## Finding the pressure that sets the volume per atom of Co3IrSi3Ge (R3)

For Co3IrSi3Ge (R3), we search for the pressure that gives a volume per atom of 11.91 Å³ within 0.02 Å³. The runs use PW91 in GPAW 26.7.0. Calculations are available only at 0, 2.5, 5 and 7.5 GPa.

The search begins at 0 GPa, with a result of 12.06 Å³. Because pressure lowers the volume per atom, a result that is too high points to 5 GPa. That setting gives 11.79 Å³. A straight line through the last two runs reaches the target at about 2.8 GPa. The nearest available setting is 2.5 GPa. It gives 11.92 Å³. It matches the target of 11.91 Å³ within the tolerance. No further runs are needed.